## Pressure as a route to a target Fermi velocity in NiSi2 (fluorite)

Calculations with r2SCAN in Quantum ESPRESSO are used to find at which pressure the Fermi velocity of NiSi2 (fluorite) comes to 6.936 ×10⁵ m/s, within 0.010 ×10⁵ m/s. Structural relaxation preceded these calculations and was done with PBEsol. Runs could be performed at 0, 3, 6 and 9 GPa and at no other settings.

To begin with, a run at 0 GPa gives 7.212 ×10⁵ m/s. With the first run placed at the extreme end of the range and its result too high, the search could only move in one direction. 3 GPa was therefore tried next, giving 7.108 ×10⁵ m/s. Drawing a straight line through the last two results puts the target near 8.0 GPa, so the next run is at 9 GPa, the closest setting available. It gives 6.937 ×10⁵ m/s. Since this is within the tolerance of the target value, the search was complete after three runs.